At which biaxial strain in the (001) plane does the volume per atom of BaTa2PbO6 (P4/mmm) reach 13.170 Å³, within 0.040 Å³? To answer this I ran calculations with PBEsol in VASP 6.6.1. The calculations can only be carried out at -2, -1, 0, +1 and +2 %, so the answer is limited to these settings.

The starting point was 0 %, where the result was 13.364 Å³. It is known that stretching a crystal usually gives it more volume. As the value was too high, the next run used −2 %, and the result was 12.988 Å³. On a straight line through the two latest runs, the target falls at about −1.0 %. The run at −1 %, the closest available, gave 13.174 Å³. With this result the target is met within the tolerance, after three runs.